The task is to find which of 11 crystals of space group P-43m has a band gap of 2.4 eV, within 0.1 eV. The band gap is calculated for one candidate at a time, with LDA in Elk 10.4.9. The crystal structures were relaxed beforehand with PBEsol.

Known values of the mean atomic mass for the candidates are these.

| candidate | mean atomic mass (u) |
|---|---|
| TaAu3S4 | 112.51 |
| Ga3AlN4 | 36.52 |
| Al4Sb3As | 68.52 |
| Na3CaYSe4 | 57.09 |
| TaCu3S4 | 62.48 |
| ScB3N4 | 16.68 |
| Al4Sb3P | 63.02 |
| B4SbAs3 | 48.72 |
| TaSi3Ge4 | 69.47 |
| Na3CaYS4 | 36.24 |
| AlB3N4 | 14.43 |

The candidates are crystals of space group P-43m. For such crystals of space group P-43m, earlier results link a higher mean atomic mass with a smaller band gap in most cases. The choice relies on this link.

Al4Sb3P is calculated first. Its band gap is 0.8 eV.

That is too low. The next candidate has a lower mean atomic mass. It is ScB3N4, with a mean atomic mass of 16.68 u. It gives 2.8 eV.

Linear estimate: the target lies at a mean atomic mass of about 25.95 u. Among those left, Na3CaYS4 is closest, with 36.24 u. It gives 2.8 eV.

Too high. The next pick is B4SbAs3, whose mean atomic mass is higher, at 48.72 u. The result is 1.0 eV.

The last two results suggest, on a straight line, a mean atomic mass of about 39.01 u. The nearest candidate still open is Ga3AlN4 (36.52 u). Its result is 2.4 eV.

Result for Ga3AlN4: 2.4 eV. It meets the target. The search needed five runs.